Calculations with PBEsol in VASP are used to find, among 11 crystals of space group Pca2_1, a crystal whose effective hole mass equals 0.9 mₑ to within 0.1 mₑ. Only one candidate is calculated at a time.

The candidates are listed below together with their band gap, taken from earlier calculations.

```
candidate  band gap (eV)
LiGeNO              3.43
ZrO2                3.86
InAlN2              1.54
HfS2                0.99
ScAlN2              1.27
ZrSe2               0.46
ZrS2                0.82
HfO2                4.33
MgZnSe2             1.91
GaAlN2              2.99
AlBN2               4.31
```

In earlier results for crystals of space group Pca2_1, the band gap and the effective hole mass mostly increase together. This relation, limited to crystals of space group Pca2_1, served as a guide in the search. For InAlN2, the first candidate, the effective hole mass is calculated to be 0.6 mₑ. With the result below the target, MgZnSe2 is selected next for its larger band gap of 1.91 eV. This yields 0.4 mₑ. The rule of thumb is not followed by MgZnSe2, whose result moved away from the target. Factors other than the band gap therefore play a role, and the search is continued. As the value falls short of the target, a candidate with a larger band gap is chosen, namely LiGeNO (3.43 eV), which yields 0.8 mₑ. This is within the tolerance of the target, 0.9 mₑ, and this crystal is therefore identified as the one sought. The search ended after three runs.